Search over pressure for a given lattice parameter a of Y2Ti2S2O5 (I4/mmm)

The aim is to find the pressure at which the lattice parameter a of Y2Ti2S2O5 (I4/mmm) reaches 3.723 Å, within 0.004 Å. This is determined from PBEsol calculations in CP2K. Results can be obtained for 0, 4, 8 and 12 GPa, and for no setting in between or beyond.

The first run, at 0 GPa, gives 3.753 Å.

The next run uses 4 GPa and gives 3.725 Å. It was chosen because the value so far is too high and pressure usually shortens the lattice parameters. The value falls inside the tolerance, which ends the search.